### Selecting among crystals of two elements by Drude plasma energy

Among 11 crystals of two elements, one is sought whose Drude plasma energy is 7.7 eV, within 0.2 eV. Each candidate is calculated in turn, using PBE in FLEUR. These calculations start from structures relaxed with PBEsol.

Below, the Fermi velocity of each candidate is given. All values stem from earlier calculations.

| candidate | structure | mean Fermi velocity (×10⁵ m/s) |
|---|---|---|
| LuS | rock salt | 9.54 |
| CaCd | CsCl type | 7.03 |
| ZnAu | CsCl type | 14.58 |
| WSi | CsCl type | 4.74 |
| LaS | rock salt | 7.13 |
| AgAu | P4/mmm | 12.06 |
| LaMg | CsCl type | 3.73 |
| HfH2 | I4/mmm | 5.04 |
| TiH2 | fluorite | 1.93 |
| MgPd | CsCl type | 7.88 |
| ZnPt | P4/mmm | 11.73 |

Earlier work on crystals of two elements gives a rule. A higher Fermi velocity mostly means a higher Drude plasma energy. The search follows this rule. The first calculation is for LaS. Its Drude plasma energy is 5.8 eV. Since this is too low, LuS is chosen next. Its Fermi velocity, 9.54 ×10⁵ m/s, is higher. It gives 7.4 eV. This falls short of the target. The next crystal, ZnPt, has a higher Fermi velocity of 11.73 ×10⁵ m/s. Its result is 7.5 eV. The result for ZnPt is 7.5 eV. This meets the target.